Which of the crystals of space group Cm that contain arsenic reaches a target maximum zone-centre phonon frequency without LO shift

Candidates from a set of 14 crystals of space group Cm that contain arsenic are calculated one at a time with PET-OMAD-S in UPET, until one shows a maximum zone-centre phonon frequency without LO shift of 341.87 cm⁻¹ within 20.00 cm⁻¹.

The following table gives the volume per atom of each candidate as obtained in earlier calculations.

<table>
<tr><th>candidate</th><th>volume per atom (Å³)</th></tr>
<tr><td>In3B3As2P4</td><td>18.72</td></tr>
<tr><td>GaB5As3N3</td><td>10.52</td></tr>
<tr><td>In4SbAs2P</td><td>28.97</td></tr>
<tr><td>Al2AsP</td><td>21.62</td></tr>
<tr><td>Ga8Sb3As5</td><td>24.82</td></tr>
<tr><td>B4Sb2AsP</td><td>14.96</td></tr>
<tr><td>B3SbAsP</td><td>14.10</td></tr>
<tr><td>In3SbAsP</td><td>29.15</td></tr>
<tr><td>AlGa6Sb2As5</td><td>24.30</td></tr>
<tr><td>Al5As3P2</td><td>21.86</td></tr>
<tr><td>In7Sb4As3</td><td>31.72</td></tr>
<tr><td>Ga7As3P4</td><td>21.17</td></tr>
<tr><td>Al3Ga2As2P3</td><td>21.29</td></tr>
<tr><td>AlIn2SbAs2</td><td>28.22</td></tr>
</table>

For crystals of space group Cm that contain arsenic, earlier results link a larger volume per atom to a lower maximum zone-centre phonon frequency without LO shift in most cases, which directs the search.

Starting with Al5As3P2, we find a maximum zone-centre phonon frequency without LO shift of 419.79 cm⁻¹. Since the result is too high, the next candidate has a larger volume per atom. For AlGa6Sb2As5 (24.30 Å³), we obtain 345.88 cm⁻¹. This crystal is the one sought, and the search ends.